**Finding the biaxial strain in the (001) plane that gives TiO2 (C2/m) a target volume per atom**

Here the goal is a volume per atom of 12.061 Å³ for TiO2 (C2/m), to within 0.030 Å³, by adjusting the biaxial strain in the (001) plane. I did the calculations with PET-OMat-S in UPET. I can only run the calculations at -1.5, 0, +1.5 and +3 %, so the answer has to come from one of those settings.

My first run was at 0 %, which gives 12.228 Å³.

The result so far is too high, and stretching a crystal usually gives it more volume. That points to −1.5 %, and the run there gave 12.041 Å³.

That is within the tolerance, so I stopped there.

An interpolation between the runs puts the exact value of 12.061 Å³ at about −1.34 %.